At which biaxial strain in the (001) plane does the density of NiSi (Pnma) reach 6.08 g/cm³, within 0.01 g/cm³? Calculations with PBEsol in VASP answer this. Settings other than -1.2, 0, +1.2 and +2.4 % are not available.

The search begins at 0 %, giving 6.10 g/cm³. So far the value is too high, and stretching a crystal usually lowers its density. This points to +2.4 %, which gives 5.98 g/cm³. The results at 0 % and +2.4 % bracket the target. A run at +1.2 %, between them, gives 6.04 g/cm³. Between the neighbouring settings 0 % and +1.2 %, the results pass the target 6.08 g/cm³ without either coming within the tolerance. Setting 0 % comes closest, with 6.10 g/cm³. By linear interpolation the target would be reached at about +0.4 %.